Calculations with PBEsol in Quantum ESPRESSO 7.5, done one candidate at a time, were used to find which of 10 films that contain sodium has a work function of 2.5 eV, within 0.1 eV. For reference, here is the mean nearest-neighbour distance of every candidate, taken from earlier calculations:

```
candidate	crystal structure	film	mean nearest-neighbour distance (Å)
NaZnSb(100)	P4/nmm	6.6 Å	2.803
Na2HgSn(110)	F-43m	7.6 Å	3.029
NaCrSe2(11-20)	R-3m	7.4 Å	2.547
Na11Au4Bi5(110)	–	13 Å, Au at the surface	3.020
Ba3NaN(11-20)	P6_3/mmc	16.7 Å	2.982
NaCa2MgSi2(010)	–	9 Å, Na at the surface	2.824
NaLi4Ag2Pb(110)	–	9 Å, Na at the surface	2.742
Na2Au(101)	I4/mcm	6.6 Å	2.883
NaRhO2(11-20)	R-3m	9.4 Å	2.094
NaNiO2(100)	C2/m	7.5 Å	1.943
```

The choice is guided by earlier results for films that contain sodium, where a larger mean nearest-neighbour distance mostly came with a smaller work function.

First candidate: NaCa2MgSi2(010), with a work function of 2.9 eV. Too high. Moving to a larger mean nearest-neighbour distance, I ran Ba3NaN(11-20) (mean nearest-neighbour distance 2.982 Å) and got 2.5 eV. That is close enough to 2.5 eV to be within the tolerance, so this crystal is the one sought.